# A search of crystals that contain sulfur for a given volume per atom

The question to be answered is which of 8 crystals that contain sulfur has a volume per atom of 13.581 Å³, within 0.200 Å³. The volume per atom is calculated for one candidate at a time with PBEsol+U in the unnamed plane-wave code. For all candidates, the mean atomic mass is known in advance. The values are as follows.

```
candidate     structure  mean atomic mass (u)
Cu2S               Cmcm                    53
BaZnSO             Cmcm                    63
ZrSO             P4/nmm                    46
LiCuS      half-Heusler                    34
CdZnS2              R3m                    60
Zr2HfTiS8         P-4m2                    55
MnS                R-3m                    43
Li2S           P6_3/mmc                    15
```

For crystals that contain sulfur, earlier results indicate that the volume per atom is mostly larger where the mean atomic mass is higher. This trend is used in choosing the next candidate. The search is begun with Zr2HfTiS8, for which 19.443 Å³ is obtained. The value lies above the target. A candidate with a lower mean atomic mass is therefore needed, and LiCuS, with 34 u, is calculated, giving 13.996 Å³. A value above the target calls for a crystal with a lower mean atomic mass. The choice falls on Li2S (15 u), which yields 13.678 Å³. This crystal is therefore the one sought, and the search is ended.